We want the biaxial strain in the (0001) plane at which the mean nearest-neighbour distance of Ti2O (CdI2 type) reaches 2.1303 Å, within 0.0008 Å. PBE calculations in CP2K answer this. The runs exist for -4.5, -3, -1.5 and 0 %, and for no other settings.

The search starts at -3 %, with a result of 2.1366 Å.

Our current result is too high. Because stretching a crystal usually moves its atoms apart, we choose -4.5 % next. That run gives 2.1304 Å. The result is within the tolerance, so no further run is needed.